### Determination of the pressure that yields a target lattice parameter a in GeSb2Se4 (I-4m2)

The aim is to identify the pressure for which GeSb2Se4 (I-4m2) exhibits a lattice parameter a of 5.48 Å within 0.01 Å. The calculations employ LDA as implemented in VASP 6.6.1. In the present work, only the settings 0, 2, 4 and 6 GPa were accessible to calculation.

At 0 GPa, the first result is 5.61 Å. The current value is too high. As pressure usually shortens the lattice parameters, the appropriate next setting is 2 GPa, for which the calculation returned 5.56 Å. A straight line through the last two runs reaches the target at approximately 5.2 GPa. The nearest available setting, 6 GPa, gives 5.48 Å. This value lies within the tolerance, and the search therefore ends after three runs.